At which biaxial strain in the (0001) plane does SiGe9 (R3m) reach a density of 5.14 g/cm³, within 0.01 g/cm³? We answer that by running r2SCAN calculations in VASP. Keep in mind that the choices are -1.5, -1, -0.5 and 0 %. We can't do a run at any other setting.

At 0 %, the result is 5.01 g/cm³.

The value so far is too low, and we know that stretching a crystal usually lowers its density. That points us to -0.5 %, which gives 5.05 g/cm³.

The linear estimate from the last two runs puts the target at about -1.62 %. At -1.5 %, the nearest option, we get 5.14 g/cm³.

This is close enough to 5.14 g/cm³, within the tolerance, so the search is done after three runs.